## Control of density in CuPd (CsCl type) by strain along [110] under uniaxial stress

The task is to find the strain along [110] under uniaxial stress at which CuPd (CsCl type) has a density of 10.884 g/cm³, to within 0.005 g/cm³. Calculations with PBEsol, run in the unnamed plane-wave code, are used for this. Only the settings -2, -1, 0, +1 and +2 % can be computed.

Starting at 0 %, the calculation gives 10.859 g/cm³. The current value is too low, and stretching a crystal usually lowers its density. Accordingly, -2 % is chosen next. It gives 10.899 g/cm³.

The last two results, joined by a straight line, meet the target at about -1.3 %. At -1 %, the available setting closest to this, the result is 10.882 g/cm³. Since this value is within the tolerance, no further run is needed. In total, the search took three runs.